At what pressure does the volume per atom of MgCu2SiO4 (P-3m1) reach 10.698 Å³, to within 0.020 Å³? In this example we answer that question with PBE calculations in VASP. Runs are possible at 0, 2, 4 and 6 GPa, and at no other settings in between or beyond these.

Starting at 0 GPa, we obtain 11.033 Å³.

At the moment the value is too high. It helps to recall that pressure lowers the volume per atom. Following this, we choose 2 GPa, and the result is 10.857 Å³.

Fitting a straight line to the last two runs puts the target at about 3.8 GPa. Running at the nearest available setting, 4 GPa, we obtain 10.691 Å³.

At 4 GPa the result is 10.691 Å³, which meets the target of 10.698 Å³. It took three runs.